## How the pressure can be chosen to give HfCd4SnO8 (P2/m) a set lattice parameter c

The question for HfCd4SnO8 (P2/m) is this: at which pressure does its lattice parameter c come to 10.075 Å, within 0.020 Å? Calculations with PBE in VASP will tell us. In answering this, we are restricted to the settings at which a run can be made, namely 0, 2.5, 5 and 7.5 GPa.

The first run, at 0 GPa, gives 10.294 Å. We know that pressure usually shortens the lattice parameters. With the current value too high, this points us toward 5 GPa, and the run there gives 10.081 Å. The result therefore lies close enough to the target of 10.075 Å, and we stop after two runs.